**Finding the pressure that gives In4SiO8 (C2/m) a chosen band gap**

The aim here is a band gap of 1.35 eV for In4SiO8 (C2/m), to within 0.01 eV, by adjusting the pressure. Each trial is a calculation with PBEsol in VASP. The calculations can only be carried out at a fixed set of settings, namely 0, 4, 8 and 12 GPa.

We begin at 0 GPa, which gives 1.16 eV. The first run already used a setting at one end of the available range, and its result came out too low. That leaves only settings on one side to try, so the next run uses 4 GPa. It gives 1.22 eV. Drawing a straight line through the two most recent results points to about 12.7 GPa. We take the closest setting, 12 GPa, and get 1.34 eV. This result is within the tolerance, which brings the search to an end.

For reference, all the runs mentioned so far are collected here in the order they were made.

| pressure (GPa) | band gap (eV) |
|---|---|
| 0 | 1.16 |
| 4 | 1.22 |
| 12 | 1.34 |